A crystal with a chosen effective electron mass among crystals of space group R-3m

Task: among 9 crystals of space group R-3m, find one with an effective electron mass of 0.90 mₑ, within 0.03 mₑ. Method: optB88-vdW. Program: CP2K 2026.2. One candidate per run.

The band gap of every candidate is known from earlier calculations:

| candidate | band gap (eV) |
|---|---|
| Ba2PCl | 1.4 |
| NaInO2 | 1.9 |
| ScInN2 | 1.0 |
| LaTlSe2 | 1.5 |
| CsBiS2 | 1.2 |
| SrCN2 | 3.1 |
| CaCN2 | 3.5 |
| MgCN2 | 3.7 |
| CsLaS2 | 2.4 |

Earlier data on crystals of space group R-3m: band gap and effective electron mass mostly rise together. So a larger band gap points to a larger effective electron mass. This guides the selection.

Run 1 is for ScInN2. It gives 0.40 mₑ.

The result is too low. Next is a crystal with a larger band gap: SrCN2, with 3.1 eV. It gives 0.59 mₑ.

This is too low. The next choice is MgCN2, whose band gap is larger, at 3.7 eV. It gives 0.92 mₑ.

It meets the target of 0.90 mₑ within the tolerance. The search stops after three runs.